Among 9 crystals of space group I4/mmm, one with an effective hole mass of 0.53 mₑ ± 0.04 mₑ is to be found. PBEsol calculations in GPAW 26.7.0 are made for one candidate at a time.

For reference, band gap is listed below for all candidates, taken from calculations made earlier.

| candidate | band gap (eV) |
|---|---|
| Cs4Li2GaInCl12 | 0.884 |
| SrS2 | 1.419 |
| Sr2HfO4 | 3.563 |
| Y2ScAlN4 | 0.322 |
| Sr2TiO4 | 2.003 |
| K2Na2H3Cl | 2.515 |
| Cs2InAgBr2Cl4 | 0.426 |
| Sr2ZrO4 | 3.183 |
| Lu2ZnO4 | 0.443 |

Earlier results for crystals of space group I4/mmm show that those with a larger band gap mostly have a larger effective hole mass. This was used to guide the choice of candidates.

A first calculation for Sr2HfO4 yields 1.49 mₑ. The value lies above the target, and a candidate with a smaller band gap is taken: Cs4Li2GaInCl12 (0.884 eV), which gives 1.62 mₑ. The rule of thumb is not followed by Cs4Li2GaInCl12, whose result lies further from the target. Other factors than the band gap must play a part, and the search is continued. With the result above the target, Y2ScAlN4 is calculated next, as its band gap of 0.322 eV is smaller. This yields 0.35 mₑ. Following a straight line through the last two results, a band gap of about 0.402 eV should fit. Cs2InAgBr2Cl4, with 0.426 eV, is the nearest remaining and gives 0.52 mₑ. The target of 0.53 mₑ is met within the tolerance, so this crystal is the one that was looked for.